**Target effective electron mass within a set of crystals that contain nitrogen**

We look for a crystal among 15 crystals that contain nitrogen with an effective electron mass of 0.37 mₑ, to within 0.02 mₑ. Each run covers one candidate, with vdW-DF-C09 in SIESTA. Before these calculations, all structures had been relaxed with PBEsol. Earlier calculations give the following minimum direct gap for the candidates:

```
candidate   structure  minimum direct gap (eV)
ScAlInN3           Cm                      2.2
Si2GeN4        P2_1/m                      3.8
KLi3H8N4          I-4                      2.4
Sc3In2N5         R-3m                      1.2
B2PN            I-42d                      2.3
ScInN2            R3m                      1.4
Mg2SiSnN4         I-4                      2.6
Si4GeSnN8          P1                      3.1
ScAl3In2N6       P3m1                      0.9
Li3AgH8N4         I-4                      2.2
Ga3AlN4            Pm                      2.5
Al2GaIn3N6       P3m1                      0.7
Si5GeN8            Pm                      4.2
Ga5In3N8           Pm                      0.8
Li3TlH8N4         I-4                      1.7
```

In earlier results for crystals that contain nitrogen, the effective electron mass is mostly larger where the minimum direct gap is larger. This is used to pick candidates.

The first candidate is ScInN2, with an effective electron mass of 0.20 mₑ. The result is below the target, so the next candidate has a larger minimum direct gap. ScAlInN3, at 2.2 eV, gives 0.30 mₑ. A straight line through the last two results puts the target at a minimum direct gap of about 2.8 eV. Of the remaining candidates, Mg2SiSnN4 comes nearest (2.6 eV) and gives 0.26 mₑ. Mg2SiSnN4 breaks the rule of thumb, moving the result away from the target. So minimum direct gap is not all that counts, and the search goes on. Since the value is too low, we pick Si4GeSnN8, whose minimum direct gap is larger at 3.1 eV. The result is 0.38 mₑ. This crystal fits the target within tolerance, so the search stops here.